The target is an effective electron mass of 0.199 mₑ, within 0.020 mₑ. There are 13 crystals that contain tin to choose from. Each is calculated in turn with LDA in GPAW. Before these calculations, the structures had been relaxed with rev-vdW-DF2. Earlier calculations report the band gap for all candidates. The values are collected in the following table.

```
candidate           band gap (eV)
Sn2H2Se (C2/m)              0.379
Ge6Sn2SeS7 (Cm)             0.876
Zn2Ge3Sn3O8 (P4mm)          0.837
PtSnS4 (P3m1)               0.594
ZnSnO2 (Cm)                 1.638
Sn8Se5S3 (Cm)               0.671
ZnGe2Sn3O6 (P4mm)           1.281
GeSnPCl (Pmn2_1)            0.921
SrSnO2 (P2_1/m)             1.650
Sn8Te2Se3S3 (Pm)            0.344
Mg2CdSnO4 (Pm)              0.496
HfSnS4 (P-3m1)              0.790
Sn3Se5S (P3m1)              0.363
```

For crystals that contain tin, earlier results link the band gap and the effective electron mass. A larger band gap mostly means a larger effective electron mass. The choice of candidates follows this rule.

For Sn2H2Se, the first candidate, the calculated effective electron mass is 0.268 mₑ.

This is too high, so the next candidate has a smaller band gap: Sn8Te2Se3S3, with 0.344 eV. It gives 0.191 mₑ.

This crystal is the one we looked for. The search ends here.